Searching among sheets that contain platinum for a target electron affinity

Among 8 sheets that contain platinum, a crystal is sought with an electron affinity of 5.44 eV, within a tolerance of 0.04 eV. The electron affinity of each candidate is calculated in turn with LDA, using Quantum ESPRESSO. The crystal structures had been relaxed beforehand with PBE+D3(BJ). Earlier calculations provide the band gap for every candidate, as given in the following table.

| candidate | form | band gap (eV) |
|---|---|---|
| PtS2 | 2 layers | 0.7 |
| PtO2 | 5 layers | 1.3 |
| NiPtO4 | single layer | 0.5 |
| PtSnSe2S2 | 2 layers | 0.4 |
| PtSe2 | 2 layers | 0.2 |
| PtTe2 | parallel, Te over Te | 0.2 |
| PtSnS4 | 3 layers | 0.8 |
| PdPtCl4 | 2 layers | 1.0 |

For sheets that contain platinum, earlier results suggest that a larger band gap usually accompanies a larger electron affinity, and the candidates are chosen with this in mind.

The search begins with PtTe2, whose electron affinity is calculated to be 4.49 eV.

Being too low, this value points to a crystal with a larger band gap. PtS2, with 0.7 eV, is calculated next and gives 5.03 eV.

Drawing a straight line through the two most recent results, the target corresponds to a band gap of approximately 1.1 eV. The closest remaining candidate is PdPtCl4, at 1.0 eV, which gives 5.51 eV.

This result is too high, so a crystal with a smaller band gap is taken next: PtSnS4, with a band gap of 0.8 eV. It gives 5.38 eV.

On the basis of the results obtained so far and the criterion that guided the search, the desired crystal would be expected to have a band gap between 0.8 eV and 1.0 eV. None of the remaining candidates falls within this interval, and the search therefore ends without a match. The closest result was that of PtSnS4, at 5.38 eV.